# Finding the biaxial strain in the (0001) plane that gives Cd2TeSe (R3m) a chosen strain normal to the plane

Here the strain normal to the plane of Cd2TeSe (R3m) should come out at −1.64 %, within 0.20 %. The unknown is the biaxial strain in the (0001) plane. We search for it with PBE runs in the unnamed code. Runs are only possible at -2, -1, +1 and +2 %.

A first calculation at −2 % gives 1.61 %. So far the value is too high. Since a crystal that is stretched in a plane usually gets thinner across it, the search moves to −1 %. The result is 0.80 %. A linear estimate from the last two points puts the target near +2.0 %. We run at +2 %, the closest setting on offer, and get −1.54 %. That is close enough to −1.64 %. The search stops after three runs.